Which of the crystals that contain oxygen reaches the wanted minimum direct gap

We search 9 crystals that contain oxygen for a minimum direct gap of 3.81 eV within 0.08 eV, running PBE in Quantum ESPRESSO for one candidate after another. The formation energy of each candidate is known from earlier calculations:

| candidate | structure | formation energy (eV/atom) |
|---|---|---|
| GaBiO3 | C2/m | -1.33 |
| MgZnO2 | P-6m2 | -2.00 |
| La3YO6 | R-3 | -3.45 |
| SrSnB2O6 | R-3 | -2.39 |
| GeO2 | P6_3/mmc | -1.47 |
| Mg2TiSnO6 | P4/mmm | -1.96 |
| KLiNbSbO6 | R3 | -1.98 |
| MgV2O6 | C2/m | -2.47 |
| GeO2 | Pbcn | -1.55 |

In earlier results for crystals that contain oxygen, the minimum direct gap is mostly smaller where the formation energy is higher. The search relies on this within these crystals.

For MgV2O6, the first candidate, the calculated minimum direct gap is 2.63 eV. Since the value is too low, we choose La3YO6, whose formation energy is lower at -3.45 eV/atom. The result is 3.83 eV. It is the crystal that was looked for, found after two runs.